Using r2SCAN in VASP, I went through 10 crystals that contain oxygen one at a time to find one with a volume per atom of 12.804 Å³, allowing 0.200 Å³.

Each candidate's mean atomic mass was known in advance and is given here.

\begin{tabular}{lrr}
\hline
candidate & structure & mean atomic mass (u) \\
\hline
GaAgO2 & I-42d & 52.4 \\
Zr2NbVO8 & I-4 & 37.9 \\
IrRuO4 & P2\_1/c & 59.5 \\
ZnSiO3 & R-3c & 28.3 \\
LuScO3 & R3 & 53.6 \\
YSc2AlO6 & R32 & 30.2 \\
TiNiO3 & R3c & 30.9 \\
AlPb2BiO6 & Fm-3m & 74.6 \\
Li2O3 & Pn-3m & 12.4 \\
LaTaO4 & Cmmm & 64.0 \\
\hline
\end{tabular}

Earlier results for crystals that contain oxygen showed that those with a higher mean atomic mass mostly had a larger volume per atom, so I used that to guide the choice.

I started with Li2O3, which gave 8.643 Å³.

The result was below the target, so the next candidate needed a higher mean atomic mass. I chose LuScO3 (53.6 u), which gave 12.693 Å³.

Since that was close enough to 12.804 Å³, this crystal was the one sought.